### A worked search: matching a target energy above the bulk among sheets that contain cadmium

Which of 10 sheets that contain cadmium has an energy above the bulk of 0.346 J/m², within 0.010 J/m²? We calculate the energy above the bulk with r2SCAN+D3(BJ) in VASP, one candidate at a time.

Earlier calculations give the mean nearest-neighbour distance for every candidate, as shown in the following table.

```
candidate,form,mean nearest-neighbour distance (Å)
CdPSe3,2 layers,2.316
CdSn5O6,single layer,2.162
CdPbTe2,single layer,2.881
CdMoTeO6,single layer,1.863
CdI2,single layer,3.004
CdCl2,4 layers,2.643
Cd2I3Cl,2 layers,2.871
MgCd2Cl6,single layer,2.541
Zn3CdCl8,single layer,2.483
Cd3Br4Cl2,2 layers,2.710
```

For sheets that contain cadmium, earlier results suggest that a larger mean nearest-neighbour distance usually goes with a lower energy above the bulk. This helps us decide which candidate to try.

We start with CdMoTeO6. The calculation gives 0.561 J/m².

We are above the target, so we go to CdPSe3, whose mean nearest-neighbour distance of 2.316 Å is larger. This gives 0.289 J/m².

If the mean nearest-neighbour distance and the result were linked by a straight line, the target would sit at about 2.221 Å. We choose CdSn5O6, whose mean nearest-neighbour distance of 2.162 Å is closest, and get 0.552 J/m².

The search is now finished, and it has not found the crystal we were after. From the rule behind the search and the values computed so far, the mean nearest-neighbour distance should fall between 2.162 Å and 2.316 Å. Checking the remaining candidates shows that none of them is in this range. The nearest result came from CdPSe3, at 0.289 J/m².